Screening crystals that contain zirconium for a chosen transverse speed of sound

Among 9 crystals that contain zirconium, I want the one whose transverse speed of sound comes to 3.811 km/s within 0.090 km/s. The transverse speed of sound is calculated with SevenNet-l3i5 in SevenNet, candidate by candidate. For all candidates the mean atomic mass is known beforehand, as listed here:

```
candidate    structure  mean atomic mass (u)
CeZr3O8          Pm-3m                 45.15
ZrGeN2            R-3m                 47.97
Zr2SiGeO8          I-4                 34.26
ZrHfGe2O8           Pm                 45.25
Zr2CoCu             Pm                 76.23
CaZrAu2Sn2         R3m                127.11
Zr3Hf3O2          P321                105.14
ZrTiSi3Ge           C2                 49.33
ZrNi3       Cu3Au type                 66.83
```

I go by a trend from earlier results for crystals that contain zirconium: the ones with a higher mean atomic mass mostly have a lower transverse speed of sound. I start with ZrTiSi3Ge: 3.478 km/s. Too low. I switch to a lower mean atomic mass, choosing Zr2SiGeO8 at 34.26 u: 3.878 km/s. This is the crystal I was looking for, and the search ends after two runs.